Dependence of the mean nearest-neighbour distance of TaC (rock salt) on the pressure

Calculations with TPSS, performed in VASP 6.6.1, are used to find the pressure at which TaC (rock salt) has a mean nearest-neighbour distance of 2.2313 Å, allowing a deviation of 0.0008 Å. Calculations are available only at the settings 0, 2.5, 5 and 7.5 GPa.

The search begins at 0 GPa, where the result is 2.2364 Å. At this stage the value was too high. It is known that pressure usually brings the atoms closer together. The search therefore turned to 2.5 GPa, and the result was 2.2309 Å. Since this value is within the tolerance of the target value, no further runs are needed. Exactly 2.2313 Å would correspond, by interpolation between the runs, to about 2.32 GPa.